The target is a mean nearest-neighbour distance of 2.4399 Å (within 0.0008 Å) for Zn2TeS (P3m1). Calculations with Stillinger-Weber in LAMMPS locate the required pressure. Within this study, simulations are restricted to 0, 0.5, 1 and 2 GPa.

The first run, at 2 GPa, gives 2.4233 Å. Because pressure usually brings the atoms closer together, a result that is too low points to 0.5 GPa as the next setting. This run gives 2.4358 Å.

A straight line through the last two runs reaches the target near 0.01 GPa. The nearest available setting, 0 GPa, gives 2.4401 Å. Agreement with the target of 2.4399 Å is within the tolerance, which concludes the search after three runs.